The aim is to find the biaxial strain in the (001) plane at which Mg2C3 (Pnnm) has a density of 2.27 g/cm³, to within 0.01 g/cm³. I use r2SCAN in the unnamed code. I can run calculations only at the following settings: -3.6, -2.4, -1.2 and 0 %.

Starting at −3.6 %, I get 2.33 g/cm³.

My current result is too high, and stretching a crystal usually lowers its density. I therefore chose −2.4 % and obtained 2.30 g/cm³.

Fitting a straight line to the last two runs, I expect the target near −1.2 %. The run at −1.2 %, the nearest option, gives 2.28 g/cm³.

This result lies within the tolerance of the target, and I stop after three runs.

Below are the runs described above, listed from first to last.

| strain (%) | density (g/cm³) |
|---|---|
| −3.6 | 2.33 |
| −2.4 | 2.30 |
| −1.2 | 2.28 |